## Biaxial strain in the (001) plane required for a chosen volume per atom in Al2Ni (C2/m)

The aim is to find the biaxial strain in the (001) plane at which Al2Ni (C2/m) has a volume per atom of 13.088 Å³ to within 0.020 Å³, using PBEsol in VASP. Calculations can only be run at the following settings: -2.25, -1.5, -0.75 and 0 %.

We started at 0 %, which gives 13.211 Å³.

So far the result is too high, and stretching a crystal usually gives it more volume. That points to -0.75 %, which gives 13.099 Å³.

That is within the tolerance of the target, so the search stops here.